Which biaxial strain in the (010) plane gives Pt4Si3Ge (Pm) a volume per atom of 15.219 Å³, within 0.008 Å³? To find out, we ran PBEsol calculations in the unnamed code at several settings. We were able to run the calculations at -0.5, 0, +0.5 and +1 %, and at no other settings.

The initial setting is +0.5 %, and it gives 15.279 Å³.

With the value too high, the choice of the next setting follows from the fact that stretching a crystal usually gives it more volume. Accordingly, 0 % is tried next, and it yields 15.222 Å³. This is within the tolerance of the target, so the search ends here.